For AgSbS2 (C2/c), the strain along [001] under uniaxial stress is sought at which the effective hole mass equals 1.027 mₑ, within 0.020 mₑ. Calculations with r2SCAN, carried out in VASP 6.6.1, provide the answer. The available settings are restricted to -0.75, 0, +0.75 and +1.5 %, and no intermediate values can be computed.

The search begins at 0 %, where the value obtained is 1.123 mₑ. As the result is too high and its dependence on the setting is not yet known, a second run is carried out at +1.5 %. The value obtained is 0.945 mₑ. According to a straight line through the last two points, the target lies at about +0.81 %. Of the available settings, +0.75 % is nearest. It yields 1.019 mₑ. The result is thus close enough to the target, and the search is complete after three runs.